Screening crystals of space group Imm2 by bulk modulus

This exercise looks for a bulk modulus of 69 GPa, within 1 GPa, among 10 crystals of space group Imm2. Candidates are run one after the other with PBE in VASP 6.6.1.

Known values of the formation energy from earlier calculations are given for all candidates in the table below.

```
candidate    formation energy (eV/atom)
AlGa4SbAs4                      -0.3165
AlGa3InSb5                      -0.1369
Ga3SbP2                         -0.2910
Ga3SbAs2                        -0.2676
Ga4InSb2As3                     -0.2170
Al3SbP2                         -0.4308
In5SbAs2P2                      -0.1951
Al2GaIn2Sb5                     -0.1354
Al2GaP3                         -0.5592
Al2Ga2InSb5                     -0.1470
```

For crystals of space group Imm2, earlier results link a higher formation energy to a lower bulk modulus in most cases. The choice of candidates follows this rule.

1. Starting with Ga3SbP2, we get 63 GPa.
2. The result falls short of the target. We pick a crystal with a lower formation energy, AlGa4SbAs4 at -0.3165 eV/atom, and obtain 58 GPa.
3. AlGa4SbAs4 does not follow the rule of thumb: its result lies further from the target. Other factors besides the formation energy matter, so we continue. We need a higher value and therefore a lower formation energy. The next candidate, Al3SbP2 (-0.4308 eV/atom), yields 69 GPa.

This crystal meets the target of 69 GPa, and the search stops here.